The share of Au replaced by Ag giving Au8Sn (I4/mmm) a density of 15.81 g/cm³ (within 0.40 g/cm³) is sought. Each run uses PBEsol in the unnamed code. Runs are available only at 0, 25, 50, 87.5 and 100 %.

At 50 %: 14.17 g/cm³. Value too low. Probe at 25 % to find the direction: 16.00 g/cm³. The result is close enough to 15.81 g/cm³. Search ends.